### Band gap of CrGeTe3 (single layer) as a function of biaxial strain in its plane

We search for the biaxial strain in its plane that brings the band gap of CrGeTe3 (single layer) to 0.77 eV. The tolerance is 0.02 eV. All runs use revPBE in FLEUR. The crystal structures were relaxed beforehand with PBE. Runs are possible only at 0, +1.2, +2.4 and +3.6 %.

At 0 %, the first run yields 0.41 eV. The first run sat at the edge of the available settings. Its value came out too low. All remaining candidates lie on one side, and +2.4 % is next. It yields 0.67 eV. Drawing a straight line through the last two results gives about +3.3 %. The nearest setting we can use is +3.6 %. There the value is 0.78 eV. This falls within the tolerance of the target value, 0.77 eV. The search ends after three runs.